Finding a crystal with a given effective hole mass among crystals of three elements

We search 8 crystals of three elements for one with an effective hole mass of 1.40 mₑ, within 0.05 mₑ, computing candidates one by one with AM05 in SIESTA.

Below, each candidate is listed with its band gap from earlier calculations.

```
candidate,band gap (eV)
PbTiO3 (P4mm),1.73
AgAu3O2 (R-3m),0.75
Pb4IBr7 (Cm),2.53
SnSiO4 (Cmmm),1.60
Al2In3P5 (I-4m2),1.30
SnSiO4 (C222_1),2.81
Ca4IBr7 (Cm),3.97
AlIn2P3 (Imm2),1.44
```

Earlier results for crystals of three elements show that those with a larger band gap mostly have a larger effective hole mass. This guides the choice of candidates.

1. A first run on AlIn2P3 yields 0.24 mₑ.
2. Too low. Moving to a larger band gap, we try Pb4IBr7 (2.53 eV) and get 1.37 mₑ.

That matches the target of 1.40 mₑ, and the search among crystals stops here.